### Matching a target effective hole mass among crystals of four elements

Calculations with PBEsol in VASP 6.6.1 were made for one candidate after another, to find among 13 crystals of four elements one with an effective hole mass of 1.3 mₑ within 0.1 mₑ.

Values of the minimum direct gap, taken from earlier calculations, were available for all candidates and are listed below.

```
candidate     structure  minimum direct gap (eV)
Cs2Pb2Br3Cl3       Pmm2                    1.690
Ca10As5Br4Cl       R-3m                    1.482
ScPbSe2I          I-4m2                    1.085
CaZr3Pb2O9         P4mm                    3.079
BaSrW2O8            I-4                    4.439
Mg3BeSeS3           R3m                    2.531
Ga3InTl2P6        P-4m2                    0.335
GaB2Sb2As          Imm2                    1.108
ZnCd6Te6S            Cm                    0.578
La2ZrPbO6           R32                    1.770
Cs2AgPCl6         Fm-3m                    1.903
SiGe2SnO8          Immm                    1.930
Sc2Al3BN6            Cm                    3.031
```

The choice of candidates followed earlier results for crystals of four elements, in which a larger minimum direct gap mostly came with a larger effective hole mass.

First, Sc2Al3BN6 was calculated, giving 4.0 mₑ.

This was too high, so a crystal with a smaller minimum direct gap came next: ZnCd6Te6S, with 0.578 eV. It gave 0.1 mₑ.

A straight line through the last two results put the target at a minimum direct gap of about 1.333 eV. Of the remaining candidates, Ca10As5Br4Cl (1.482 eV) came nearest and gave 0.5 mₑ.

Since the value was below the target, the search moved to a larger minimum direct gap with SiGe2SnO8, at 1.930 eV, which gave 1.3 mₑ.

With this result, the crystal that had been sought was found after four runs.